At which pressure does the lattice parameter c of KYS2 (R-3m) reach 21.90 Å, within 0.03 Å? We answer this with RPBE calculations in VASP. The choice is limited to 0, 1, 2 and 3 GPa. A run at a setting in between is not possible.

Our first calculation is at 0 GPa. It yields 22.50 Å. The last run gives a value that is too high. The next setting follows from the fact that pressure usually shortens the lattice parameters. It is 2 GPa, and it gives 22.08 Å. A straight line through the last two runs reaches the target at about 2.9 GPa. The nearest available setting is 3 GPa. It gives 21.90 Å. It is within the tolerance. So three runs were enough to reach the target.

The following table collects the runs described above. The first run made is at the top.

| pressure (GPa) | c (Å) |
|---|---|
| 0 | 22.50 |
| 2 | 22.08 |
| 3 | 21.90 |